**Which biaxial strain in the (001) plane gives the target strain normal to the plane in Ti2N (I4_1/amd)**

Runs in CP2K 2026.2 with LDA are used to find the biaxial strain in the (001) plane at which the strain normal to the plane of Ti2N (I4_1/amd) comes to 1.8 %, to within 0.2 %. Runs are possible only at -3, -1.5, +1.5 and +3 %.

First run at +1.5 %: the result is -0.9 %. So far the result is too low. It is known that a crystal that is stretched in a plane usually gets thinner across it. The search therefore moves to -1.5 %, which gives 0.9 %.

On a linear estimate the target lies at about -3.0 %. The nearest setting that can be used is -3 %. It gives 1.8 %. That is within the tolerance, so the search ends here.